The task is to find, among 11 crystals that contain potassium, a crystal with an effective electron mass of 0.35 mₑ, within 0.01 mₑ. The effective electron mass is computed for one candidate after another, using PBEsol in SIESTA 5.4.2.

For each candidate, the band gap is known from earlier work. We list them here.

| candidate | band gap (eV) |
|---|---|
| CsK3F4 (Pm-3m) | 5.096 |
| K2Na3Cl5 (I4/mmm) | 4.890 |
| RbKMg2F6 (P4/mmm) | 7.068 |
| K2Na3Br5 (I4/mmm) | 4.126 |
| K4HgP2 (R-3m) | 1.059 |
| K2Na3F5 (I4/mmm) | 5.771 |
| KLaO2 (R-3m) | 3.725 |
| KZnSb (P6_3mc) | 0.424 |
| KNaTe (P4/nmm) | 1.990 |
| K5Ca2P3 (I4/mmm) | 0.601 |
| K2Na3I5 (I4/mmm) | 3.708 |

Among crystals that contain potassium, a larger band gap mostly goes with a larger effective electron mass. This is known from earlier results. It helps us choose the next candidate. Step 1: calculate KZnSb. The result is 0.06 mₑ. The last result lies below the target. We pick K2Na3I5, since its band gap of 3.708 eV is larger. Its result is 0.30 mₑ. From the last two points, a straight line predicts a band gap of roughly 4.392 eV. The nearest remaining crystal is K2Na3Br5, with 4.126 eV. It yields 0.35 mₑ. This lies within the tolerance. The search therefore stops at this crystal.